Among 12 crystals of two elements, we look for one with a volume per atom of 9.67 Å³, to within 0.90 Å³. Calculations use PBE in the unnamed plane-wave code, one candidate per run.

The mean atomic masses of all candidates are available beforehand and listed here:

| candidate | mean atomic mass (u) |
|---|---|
| CuH2 (P4bm) | 21.85 |
| HgS3 (I4/mmm) | 74.19 |
| BaS (NiAs type) | 84.70 |
| Mo2H3 (P-3m1) | 38.98 |
| BiP (rock salt) | 119.98 |
| BiH (Pmma) | 104.99 |
| Ta4O (P6/mmm) | 147.96 |
| Hf5S3 (P6/mmm) | 123.58 |
| Si4N (P-6m2) | 25.27 |
| GaAs (WC type) | 72.32 |
| ScAl3 (Cmmm) | 31.48 |
| Zn2Se (P6/mmm) | 69.91 |

We choose candidates with one rule in mind: in earlier results for crystals of two elements, those with a higher mean atomic mass mostly had a larger volume per atom.

1. We start with ScAl3. Its volume per atom comes out as 18.05 Å³.
2. The value is above the target. A lower mean atomic mass is therefore sought, and CuH2 (21.85 u) is calculated next, giving 9.56 Å³.

The result is close enough to 9.67 Å³, so we have found the crystal we were after.